The question is which of 12 crystals that contain oxygen has an electronic permittivity of 3.688, within 0.100. The electronic permittivity is calculated with PBE in the unnamed code, one candidate at a time.

The band gap of each candidate is known from earlier calculations. The values are listed below.

```
candidate,band gap (eV)
Li8SO3 (Pm-3m),3.304
SnSiO4 (I4_1/amd),1.959
BaTiO3 (R3m),2.626
CdCO3 (R-3c),2.643
NaCNO (R3m),4.435
BeO (P4_2/mnm),7.083
PbZrO3 (P4mm),2.230
TiO2 (I4_1/amd),2.125
NaAlO2 (R-3m),4.746
Na2O (antifluorite),1.893
LiNO3 (R-3c),3.067
TiO2 (P6_222),3.366
```

Guide for the search: earlier results for crystals that contain oxygen. In these, the electronic permittivity is mostly lower where the band gap is larger. Run 1: SnSiO4. Result: 4.042. Since the value is too high, PbZrO3 follows. Its band gap of 2.230 eV is larger. The calculation gives 6.007. The step to PbZrO3 went the wrong way. The band gap is therefore not the only factor. Since the value is too high, NaAlO2 follows. Its band gap of 4.746 eV is larger. The calculation gives 2.985. A linear estimate from the last two results gives a band gap of about 4.161 eV. The closest remaining candidate is NaCNO, with 4.435 eV. Its result is 2.140. The rule of thumb fails for NaCNO. Its result lies further from the target. Other factors besides the band gap matter. Since the value is too low, BaTiO3 follows. Its band gap of 2.626 eV is smaller. The calculation gives 5.528. The target should lie near a band gap of 3.608 eV, by a straight line through the last two results. TiO2 (P6_222) has 3.366 eV, the nearest value left. The calculation gives 3.643. The calculation for TiO2 (P6_222) gives 3.643. The target is met after six runs.